### Which biaxial strain in the (001) plane gives CdSiP2 (I-42d) the wanted mean nearest-neighbour distance

The task was to set the biaxial strain in the (001) plane so that CdSiP2 (I-42d) had a mean nearest-neighbour distance of 2.3411 Å, within 0.0009 Å. Calculations with r2SCAN in the unnamed code answered it. Runs were possible only at -1.5, -0.75, 0, +0.75 and +1.5 %.

At 0 %, the first run gave 2.3338 Å. Stretching a crystal usually moves its atoms apart. The value so far was too low, so this fixed the side to search. We ran +0.75 % and obtained 2.3384 Å. A linear estimate put the target at about +1.19 %. The next run used +1.5 %, the nearest setting. Result: 2.3429 Å. +0.75 % and +1.5 % were neighbouring settings. The target of 2.3411 Å lay between their results. Neither result was within the tolerance. The closer one was +1.5 %, at 2.3429 Å. A straight line between the two results reached the target at about +1.20 %.